I look for the shear strain between [11-20] and [0001] that gives Hf3Co3Si2Ge (P-6) a mean nearest-neighbour distance of 2.4916 Å, within 0.0020 Å. Method: MACE-MPA-0, run in MACE 0.3.16. Runs are possible at 0, +2.25, +4.5 and +6.75 % only.

I begin with 0 % and get 2.5176 Å.

I started at one end of the available settings and the value was too high. Every remaining setting lies on one side. With +4.5 % the value is 2.4915 Å.

That is within the tolerance, so I stop here.